The question here is the share of Ru replaced by Al at which the transverse speed of sound of ScRu (CsCl type) comes to 3.399 km/s, within 0.050 km/s. It is answered by calculations with PBEsol in the unnamed code. Calculations can be done at 0, 25, 50 and 75 % and at no other setting.

At 0 %, the first run gives 2.748 km/s. A value that is too low at the outermost setting leaves a single direction open. The search therefore continues with 50 % and obtains 3.426 km/s. This agrees with 3.399 km/s to within the tolerance, and the search is complete. By interpolation between the runs, exactly 3.399 km/s corresponds to about 48.0 %.